The aim was to find which of 14 lead-doped crystals had a substitution energy of 4.55 eV, within 0.20 eV. The substitution energy was calculated for one candidate at a time with PBEsol in VASP 6.6.1. The distance to the site's neighbours of each candidate was known from earlier calculations and is listed below.

| candidate | crystal structure | defect | mean distance to neighbours (Å) |
|---|---|---|---|
| In2SbP | R3m | Pb-doped, cell of 28 atoms | 2.8169 |
| K3BiO3 | P2_13 | Pb-doped, cell of 28 atoms | 2.1114 |
| InBr | Cmcm | Pb-doped, cell of 24 atoms | 3.2675 |
| Ga2InSb2As | P3m1 | Pb-doped, cell of 24 atoms | 2.8545 |
| La2O3 | P-3m1 | Pb-doped, cell of 45 atoms | 2.5588 |
| Mg2Hg | Pnma | Pb-doped, cell of 24 atoms | 3.0920 |
| LiAlS2 | R3m | Pb-doped, cell of 28 atoms | 2.7584 |
| CsBi2 | cubic Laves | Pb-doped, cell of 24 atoms | 3.3837 |
| ZrHfN2 | P-6m2 | Pb-doped, cell of 36 atoms | 2.4761 |
| NaIO2F2 | Cmcm | Pb-doped, cell of 24 atoms | 2.4238 |
| AlGa5Sb3As3 | R3 | Pb-doped, cell of 24 atoms | 2.8414 |
| MgCu4Sn | F-43m | Pb-doped, cell of 24 atoms | 2.9547 |
| AlGa2In2Sb5 | Imm2 | Pb-doped, cell of 30 atoms | 2.9435 |
| GaCuSn2O6 | R3 | Pb-doped, cell of 40 atoms | 2.4048 |

Among lead-doped crystals, a larger distance to the site's neighbours mostly went with a lower substitution energy in earlier results, and the search made use of this.

The search began with Pb-doped La2O3, whose substitution energy came out as 6.86 eV. Being too high, this pointed to a crystal with a larger distance to the site's neighbours. The choice was Pb-doped AlGa2In2Sb5, with 2.9435 Å, and it gave 0.98 eV. A straight line through the last two results put the target at a distance to the site's neighbours of about 2.7099 Å. Of the crystals left, Pb-doped LiAlS2 came nearest (2.7584 Å), and it gave 2.30 eV. No crystal was found. Over three runs, the computed values, together with the search rule, narrowed the expected distance to the site's neighbours to the range from 2.5588 Å to 2.7584 Å. No untried candidate lay in this range. The closest computed value was 2.30 eV, for Pb-doped LiAlS2.